Which of these 9 crystals of four elements reaches an effective electron mass of 0.298 mₑ (within 0.009 mₑ)? We check one candidate after another with N12 calculations in VASP. We start from the minimum direct gap of the candidates, which earlier calculations have already provided.

| candidate | structure | minimum direct gap (eV) |
|---|---|---|
| NaCu2SbS4 | I-42m | 0.7 |
| AlGaInN3 | P3m1 | 1.0 |
| AlCd2AgSe4 | I-42m | 0.9 |
| Mg2ZnCdO4 | R-3m | 2.0 |
| MgCu2GeSe4 | I-42m | 0.3 |
| LiCu2SbS4 | I-42m | 0.5 |
| AlCd2AuSe4 | I-42m | 0.3 |
| AlAgSiS4 | I-4 | 3.4 |
| LiAlCd2Se4 | I-42m | 1.7 |

The choice is guided by a trend seen in earlier results for crystals of four elements: the ones with a larger minimum direct gap mostly have a larger effective electron mass.

The first candidate, NaCu2SbS4, gives 0.209 mₑ. The result is below the target, so we move to a larger minimum direct gap and try AlGaInN3, at 1.0 eV. It gives 0.163 mₑ. The result for AlGaInN3 went the wrong way, so the minimum direct gap alone does not decide it. We continue with the search. To bring the value up, we choose a crystal with a larger minimum direct gap, namely Mg2ZnCdO4 (2.0 eV). The result is 0.295 mₑ. This crystal meets the target of 0.298 mₑ within the tolerance, and the search ends.